To find the biaxial strain in its plane that gives ReMo3S8 (single layer) a density of states near the Fermi level of 0.339 states/eV per atom (within 0.009 states/eV per atom), we ran a series of PBE calculations in VASP 6.6.1. For this question, the choice is limited to -1, 0, +1 and +2 %, since those are the only settings at which runs are possible.

The first run, at 0 %, gives 0.412 states/eV per atom. Since the value is too high and one run says nothing about direction, we add a run at +2 %, which yields 0.286 states/eV per atom.

The last two runs suggest, by a straight line, a setting of about +1.2 %. At +1 %, the closest available, the result is 0.339 states/eV per atom. This falls inside the tolerance, so no further runs are needed. In total the search took three runs.